The candidates are 13 crystals that contain phosphorus, and the target is a density of 5.3 g/cm³, within 0.1 g/cm³. Calculations with PET-MAD-S 1.6 in UPET 0.3.1 treat them one at a time. For all candidates, the mean atomic mass is available beforehand:

```
candidate             mean atomic mass (u)
InSi2PO8 (I-4m2)                      27.5
Al3Ga2InAs2P4 (P1)                    50.7
Ga8Sb2As3P3 (Pm)                      69.9
Al4SbP3 (P-43m)                       40.3
Ga2InAs2P (I-4m2)                     72.5
LiZnP (half-Heusler)                  34.4
Al2B3P5 (R3m)                         24.1
CdSiP2 (I-42d)                        50.6
Si3GeSn2P8 (Pm)                       45.9
Sb2AsP (R3m)                          87.4
NaLiAsPN4 (I-4)                       24.0
InP (wurtzite)                        72.9
K2Sn2SbP (P3m1)                       78.1
```

Earlier results for crystals that contain phosphorus show that those with a higher mean atomic mass mostly have a higher density, and this guides the choice of candidates.

The search opens with Al3Ga2InAs2P4, at 3.8 g/cm³. This is too low, so a crystal with a higher mean atomic mass is next: Sb2AsP, with 87.4 u. It gives 5.3 g/cm³. This crystal meets the target of 5.3 g/cm³, so the search ends after two runs.